## Screening crystals of two elements for a target Debye temperature

The goal was to identify which of 12 crystals of two elements has a Debye temperature of 210.93 K to within 10.00 K. For this purpose, the Debye temperature was calculated with PBE+D3(BJ) in CP2K, one candidate after another.

As a guide to the search, the table below lists the mean atomic mass of each candidate, which is already known.

| candidate | structure | mean atomic mass (u) |
|---|---|---|
| LiCl | rock salt | 21 |
| Sn3N4 | P6_3/m | 59 |
| AlAs | NiAs type | 51 |
| AlAs | Pa-3 | 51 |
| Ba3Si2 | P4_32_12 | 94 |
| AgBr | zinc blende | 94 |
| InN | wurtzite | 64 |
| AlAs | wurtzite | 51 |
| AlN | wurtzite | 20 |
| CdS | wurtzite | 72 |
| ZnS | wurtzite | 49 |
| AlP | wurtzite | 29 |

Earlier results for crystals of two elements link a higher mean atomic mass to a lower Debye temperature in most cases, and this tendency served as a guide in choosing among them. We began with AlP, for which the calculation yields 541.43 K. As the value lies above the target, the search continued with InN, which has a higher mean atomic mass of 64 u and gives 367.71 K. The value exceeds the target, and we therefore selected CdS, whose mean atomic mass of 72 u is higher. Its calculation gives 207.84 K. With agreement within the tolerance, this crystal is the one sought, found after three runs.